Finding the biaxial strain in the (0001) plane at which LuYSe2F2 (R-3m) reaches a target band gap

The question addressed here is which biaxial strain in the (0001) plane brings the band gap of LuYSe2F2 (R-3m) to 1.95 eV, to within 0.02 eV, and it is answered by a series of r2SCAN+D3(BJ) calculations with the unnamed plane-wave code. Runs are available at -1.6, -0.8, 0, +0.8 and +1.6 % and at no other setting.

A first calculation at 0 % gives a value of 2.15 eV. The first value is above the target, and to learn which direction to take, we perform a second run at -0.8 %, where the result is 2.05 eV.

Fitting a straight line to the last two results suggests a setting of about -1.60 %. The run at -1.6 %, which is closest to this estimate, gives 1.95 eV. The target of 1.95 eV is thus met within the tolerance, which concludes the search.